Which of 10 crystals of space group Pmma reaches a mean nearest-neighbour distance of 2.0825 Å, within 0.0300 Å? Candidates are calculated one after another with PBE in SIESTA 5.4.2.

The candidates, with their known mean atomic mass:

\begin{tabular}{lr}
\hline
candidate & mean atomic mass (u) \\
\hline
TaNbO4F2 & 46.98 \\
PtMo & 145.52 \\
HfTaSi4 & 78.63 \\
ZrHfO4 & 55.62 \\
ZrTaSi4 & 64.09 \\
TiTaSi4 & 56.86 \\
IrMo & 144.09 \\
TaWO5 & 63.54 \\
ZrHfN2 & 74.43 \\
SiSn & 73.40 \\
\hline
\end{tabular}

Earlier results for crystals of space group Pmma mostly pair a higher mean atomic mass with a larger mean nearest-neighbour distance. The next candidate is chosen on that basis.

Starting with PtMo, the calculated mean nearest-neighbour distance is 2.7525 Å.

ZrTaSi4 follows, chosen for its lower mean atomic mass of 64.09 u. Result: 2.5656 Å.

The value is too high. TaNbO4F2, whose mean atomic mass is lower at 46.98 u, gives 1.9701 Å.

A straight-line estimate gives a mean atomic mass of about 50.21 u. Of the remaining candidates, ZrHfO4 at 55.62 u is nearest. Result: 2.0780 Å.

This is close enough to 2.0825 Å. The crystal sought has been found after four runs.